For Hf2SiGeO8 (I-4), the pressure that gives a lattice parameter c of 10.451 Å, within 0.010 Å, is sought with MACE-MPA-0 calculations in MACE. The search is limited to runs at 0, 3, 6 and 12 GPa.

Run one: 0 GPa, with 10.515 Å. It is known that pressure usually shortens the lattice parameters. With the current value too high, the next setting is 3 GPa, giving 10.453 Å. This is within tolerance of the target, 10.451 Å, and the search ends after two runs.